At which biaxial strain in the (001) plane does the in-plane stress of NaLiH2 (P4/mmm) come to -1.4 GPa, within 0.1 GPa? The following runs with PBE in CP2K settle this. In this workflow the setting can take the values -2, -1, +1 and +2 % and nothing in between.

A first run at -1 % yields -0.7 GPa. So far the result is too high, and more stretching needs more tensile stress. The search therefore moves to -2 %, on the side that corrects this, and obtains -1.4 GPa. That is close enough to -1.4 GPa to fall within the tolerance, and the search stops after two runs.